### Selection from crystals that contain lead by minimum direct gap

It was to be found which of 13 crystals that contain lead reaches a minimum direct gap of 1.02 eV, within 0.07 eV. For this, the candidates were calculated one at a time with PBEsol, using VASP.

The mean nearest-neighbour distance of each candidate is known from earlier calculations and is listed below.

| candidate | structure | mean nearest-neighbour distance (Å) |
|---|---|---|
| Sr2ZrPbO6 | P4mm | 2.186 |
| ZrHf2Pb3O9 | Cm | 2.107 |
| ZrHfPb2O6 | I4/m | 2.184 |
| Mg5PbSe3S3 | Cm | 2.500 |
| CsRbPb2Br6 | P4/mmm | 3.171 |
| CdPb2Te3 | C2 | 2.988 |
| Cd3PbTe4 | P-43m | 2.865 |
| CaWPb2O6 | Fm-3m | 2.150 |
| Zr2TiPb3O9 | Pm | 2.049 |
| HfSnPb2O6 | R3m | 2.112 |
| Zr2SnPb3O9 | Pm | 2.100 |
| Sr2ZrPbO6 | I4/m | 2.186 |
| Cs2Pb2O3 | R-3m | 2.465 |

The candidates were chosen with the help of earlier results for crystals that contain lead, in which a larger mean nearest-neighbour distance mostly goes together with a smaller minimum direct gap.

For Cd3PbTe4, the first candidate, the minimum direct gap came out as 1.28 eV.

Too high a result was obtained, and the next candidate, CdPb2Te3, was picked for its larger mean nearest-neighbour distance of 2.988 Å. Its result is 0.99 eV.

With this value the target of 1.02 eV is reached within the tolerance, and this crystal was taken as the answer after two runs.